**A search among crystals of space group I-43d for a chosen formation energy**

In this section I look among 9 crystals of space group I-43d for one whose formation energy is -0.4960 eV/atom, to within 0.0600 eV/atom. Each candidate was calculated in turn with PBE, using CP2K.

Earlier calculations provide the mean nearest-neighbour distance of every candidate, and I collect them here.

\begin{tabular}{lr}
\hline
candidate & mean nearest-neighbour distance (Å) \\
\hline
Sr4Pb3 & 3.4867 \\
Sr4P3 & 3.0706 \\
Sn3N4 & 2.0959 \\
Sr4Bi3 & 3.4445 \\
Sr4As3 & 3.1587 \\
Si3P4 & 2.2823 \\
Si3Sb4 & 2.6619 \\
Sr4Sn3 & 3.4330 \\
Si3As4 & 2.4286 \\
\hline
\end{tabular}

My choice is guided by earlier results for crystals of space group I-43d, in which those with a larger mean nearest-neighbour distance mostly show a lower formation energy.

A first calculation, for Si3P4, gives 0.0441 eV/atom. Since the value exceeds the target, the next candidate should have a larger mean nearest-neighbour distance. I chose Si3Sb4 (2.6619 Å) and obtained 0.3524 eV/atom. Contrary to expectation, Si3Sb4 moves the result away from the target. The mean nearest-neighbour distance is thus only a partial guide, but I keep to the search. Since the value exceeds the target, the next candidate should have a larger mean nearest-neighbour distance. I chose Sr4Sn3 (3.4330 Å) and obtained -0.4543 eV/atom. The search is over: this is the crystal that meets the target of -0.4960 eV/atom.